Finding the thickness of a film with (001) faces that gives MgO (rock salt) a chosen electron affinity

At which thickness of a film with (001) faces does the electron affinity of MgO (rock salt) reach 1.373 eV, within 0.010 eV? Calculations with vdW-DF-cx in SIESTA 5.4.2 answer this. Runs can only be done at 6.3, 8.4, 10.5 and 12.6 Å.

The first run, at 8.4 Å, gives 1.273 eV.

This is below the target, and one run cannot tell which way to move. A second run at 12.6 Å gives 1.176 eV.

This went the wrong way. The search turns to the other side, at 6.3 Å, which gives 1.377 eV.

That meets the target within the tolerance, so the search finishes with three runs.